We search 12 crystals that contain indium for a density of 3.2 g/cm³, allowing a tolerance of 0.1 g/cm³. Each candidate is treated individually with tblite at the GFN1-xTB level. The following table gives the known mean atomic mass for all candidates.

| candidate | mean atomic mass (u) |
|---|---|
| Al3Ga2InP6 (Cm) | 43.42 |
| GaInAsP (Cm) | 72.61 |
| Al8GaInP10 (Pm) | 35.51 |
| Ga2InBN4 (P3m1) | 40.14 |
| Ga3In2P5 (R3m) | 59.37 |
| InB7As3P5 (Cm) | 35.63 |
| AlGa2In2P5 (C222) | 55.09 |
| In3AsP2 (C222_1) | 80.22 |
| Al2GaInP4 (P3m1) | 45.30 |
| Ga3InAs4 (Cm) | 77.96 |
| GaIn4As2P3 (R3m) | 77.18 |
| ZnIn6SnN8 (P3m1) | 61.57 |

As earlier results for crystals that contain indium show, candidates whose mean atomic mass is higher usually have a density that is higher as well. The search is steered by this trend. We begin with Al8GaInP10, for which the density comes out as 2.7 g/cm³. With the result too low, Al3Ga2InP6 is selected for its higher mean atomic mass (43.42 u). Its calculated value is 3.2 g/cm³. Its result meets the target of 3.2 g/cm³, so this is the crystal that was looked for.